### SiGe3O8 (C2/m): setting the volume per atom by strain along [100] under uniaxial stress

The task is to find the strain along [100] under uniaxial stress at which the volume per atom of SiGe3O8 (C2/m) reaches 8.977 Å³, within 0.005 Å³. We answer this with PET-OMAD-S calculations in UPET. Calculations are limited to this set: -2.4, -1.6, -0.8 and 0 %.

Starting at 0 %, we obtain 9.007 Å³. It helps to remember that stretching a crystal usually gives it more volume. Our value is too high, so −0.8 % is the next setting on the right side, and it gives 8.977 Å³. That is close enough to 8.977 Å³, and the search ends after two runs.